The question was at which biaxial strain in the (001) plane the band gap of SnSiO4 (P-42_1m) reaches 2.451 eV, within 0.008 eV. It was answered by calculations with r2SCAN in VASP. All structures used here had first been relaxed with PBE. The settings at which runs are possible are limited to -0.75, 0, +0.75 and +1.5 %.

The first run, at 0 %, gave 2.396 eV. Too low a value was obtained, and one run does not show which way to go. A second run at +1.5 % gave 2.294 eV. A linear estimate from the last two runs puts the target at about −0.81 %, so the nearest setting available, −0.75 %, was used next. It gave 2.457 eV. That meets the target: at −0.75 %, a value of 2.457 eV was obtained, after three runs in total.